For Cd2SeS (P4/mmm), the strain along [001] under uniaxial stress giving a density of 6.593 g/cm³ within 0.005 g/cm³ is located with PBEsol calculations in the unnamed plane-wave code. Results can be obtained at -1.6, -0.8, 0, +0.8 and +1.6 % and at no intermediate or additional settings.

A first run is made at 0 %, giving 6.644 g/cm³. It is known that stretching a crystal usually lowers its density. With the current value too high, +0.8 % was therefore chosen next, and 6.617 g/cm³ was obtained. The linear estimate based on the last two runs is +1.51 %. Taking the nearest available setting, +1.6 %, yields 6.590 g/cm³. The target of 6.593 g/cm³ is thus met within the tolerance, and the search is concluded after three runs.